Screening crystals of three elements by band gap

Among 12 crystals of three elements, I look for one with a band gap of 1.32 eV, allowing 0.10 eV either way. Each candidate is calculated separately with rSCAN in Quantum ESPRESSO 7.5. For the structures themselves I relied on a prior relaxation with PBEsol.

The following list shows the mean atomic mass of all candidates, which is available before the search begins.

```
candidate	structure	mean atomic mass (u)
HfCrMo2	P2/m	105.60
SrTiO3	cubic perovskite	36.70
TiMnO3	R-3	30.16
RbZnF3	cubic perovskite	41.57
Hg2P3Cl	C2/c	88.26
KAgCl2	P4/mmm	54.47
ScTi3O4	Cmmm	31.57
CdZnS2	P-4m2	60.48
NiPtMo6	P4/mmm	103.68
Fe2PdPt	Pmmm	103.30
AgNbO3	R3c	49.75
CaCd2P2	P-3m1	65.37
```

Within crystals of three elements, the earlier data show that a higher mean atomic mass usually means a smaller band gap. This guides which crystal I look at next.

The first candidate is AgNbO3. Its band gap comes out as 2.19 eV. Too high, so the next candidate should have a higher mean atomic mass. I pick CaCd2P2, with 65.37 u, which gives 1.27 eV. This crystal meets the requirement, so no further candidates need to be checked.